The question here is at which strain along [100] under uniaxial stress the volume per atom of GaInSbAs (Pmm2) reaches 29.35 Å³, within 0.04 Å³. Calculations with PBE in GPAW are used to answer it. Calculations are available only at the following settings: -2.4, -1.2, 0, +1.2 and +2.4 %.

A first calculation at +1.2 % yields 29.89 Å³. The value so far is too high. Since stretching a crystal usually gives it more volume, the next setting to try is -1.2 %, which gives 29.52 Å³. Following a straight line through the previous two results leads to about -2.3 %, so the next run is at -2.4 %. It gives 29.33 Å³. Since this agrees with 29.35 Å³ within the tolerance, the search is complete after three runs.